**Solving for the biaxial strain in the (0001) plane at which Zn2PCl (P3m1) reaches a target band gap**

The target is a band gap of 0.472 eV for Zn2PCl (P3m1), within 0.004 eV. The setting to vary is the biaxial strain in the (0001) plane. Each run uses HSE06 in VASP. The geometry of each crystal was first relaxed with PBE+D3(BJ). The search is limited to the settings 0, +1, +2 and +3 %.

The search begins at 0 %. This gives 0.437 eV.

An extreme setting was tried first. The value there is too low. Only one direction is left open. Setting +1 % is run next. It yields 0.472 eV.

The target of 0.472 eV is met within the tolerance. The search stops here.